Crystals of two elements with a prescribed minimum direct gap

Among 12 crystals of two elements, one with a minimum direct gap of 1.07 eV, within 0.10 eV, is sought. Candidates are calculated one at a time with LDA (VWN) in FLEUR. The calculations start from structures relaxed earlier with HSE06. Each candidate's mean atomic mass, known beforehand, is given below.

\begin{tabular}{lrr}
\hline
candidate & structure & mean atomic mass (u) \\
\hline
CdSe & wurtzite & 95.69 \\
ZnS & P6\_3mc & 48.72 \\
SiC & P3m1 & 20.05 \\
CdTe & zinc blende & 120.00 \\
Mg2C & antifluorite & 20.21 \\
Al4C3 & R-3m & 20.57 \\
ZnTe & wurtzite & 96.49 \\
SnO2 & rutile & 50.24 \\
Ga2Te5 & I4/m & 111.06 \\
InI & Cmcm & 120.86 \\
SiSn & P6\_3mc & 73.40 \\
MgF2 & rutile & 20.77 \\
\hline
\end{tabular}

In crystals of two elements, as earlier results show, the minimum direct gap mostly falls as the mean atomic mass rises, being smaller where the mean atomic mass is higher, and the choice follows this.

1. For CdTe, the first candidate, the minimum direct gap comes out as 0.40 eV.
2. This result is too low, so a crystal with a lower mean atomic mass is taken next: ZnTe, with a mean atomic mass of 96.49 u. It gives 0.95 eV.
3. A straight line through the last two results puts the target at a mean atomic mass of about 91.36 u. Of the crystals left, CdSe comes nearest, at 95.69 u, and gives 0.32 eV.
4. Contrary to the rule of thumb, CdSe lies further from the target, which shows that the mean atomic mass does not decide alone. The search continues. Since the result is too low, SiSn is taken next, with its lower mean atomic mass of 73.40 u. It gives 0.26 eV.
5. For SiSn, the result departs from the target despite the rule of thumb. The mean atomic mass is evidently not the only factor, and the search proceeds. Since the result is too low, SnO2 is taken next, with its lower mean atomic mass of 50.24 u. It gives 1.03 eV.

With this value inside the tolerance, the search is complete after five runs.